### Choosing the biaxial strain in the (001) plane that gives Ge2SeS (P2_1/m) a target volume per atom

The volume per atom of Ge2SeS (P2_1/m) is to be brought to 23.10 Å³, within 0.06 Å³, by choosing the biaxial strain in the (001) plane. Calculations use rev-vdW-DF2 in VASP. Only the settings 0, +1.2, +2.4 and +3.6 % are available for calculation.

A first calculation at 0 % gives 22.28 Å³.

The search has so far given a value that is too low. We used the fact that stretching a crystal usually gives it more volume to choose the next setting. That setting is +2.4 %. The result is 23.12 Å³. This is within the tolerance. The search is complete.